Search among crystals that contain germanium for a target volume per atom

PBE calculations in VASP are run one candidate at a time to find which of 15 crystals that contain germanium has a volume per atom of 11.87 Å³, within 0.50 Å³.

The mean atomic mass of each candidate is already known and is listed below.

\begin{tabular}{lrr}
\hline
candidate & structure & mean atomic mass (u) \\
\hline
Mg6SiGe2 & Immm & 35 \\
Ge2SiN4 & P2\_1/m & 33 \\
MnFe2Ge2 & Pbcm & 62 \\
ScNi4Ge2 & P4\_2/mnm & 61 \\
Na4Zn2GeSnO8 & P-1 & 34 \\
V6OsGe & Pm-3 & 71 \\
SiGeSn2 & Pmm2 & 85 \\
TiGe2SnO6 & Pmm2 & 41 \\
ZrSi2Ge3 & P3m1 & 61 \\
Ta2WSi4Ge2 & C2 & 89 \\
LaCo2SiGe & P4/nmm & 71 \\
PtGe & P2\_13 & 134 \\
Zr3Ge3N8 & C2 & 43 \\
Mn16Cr6SiGe6 & Fm-3m & 57 \\
Ti3NiPd2Ge3 & Amm2 & 70 \\
\hline
\end{tabular}

The choice is guided by earlier results for crystals that contain germanium: those with a higher mean atomic mass mostly have a larger volume per atom. For the first candidate, V6OsGe, the result is 13.60 Å³. ScNi4Ge2 follows, as its mean atomic mass of 61 u is lower and the last result was too high. The result is 13.51 Å³. Since the result is too high, Mn16Cr6SiGe6 is chosen for its lower mean atomic mass (57 u). It gives 13.43 Å³. Too high. Next comes Zr3Ge3N8, whose mean atomic mass is lower at 43 u, and it gives 13.08 Å³. Since the result is too high, Na4Zn2GeSnO8 is chosen for its lower mean atomic mass (34 u). It gives 11.38 Å³. This is within the tolerance of the target, so this crystal is the one sought.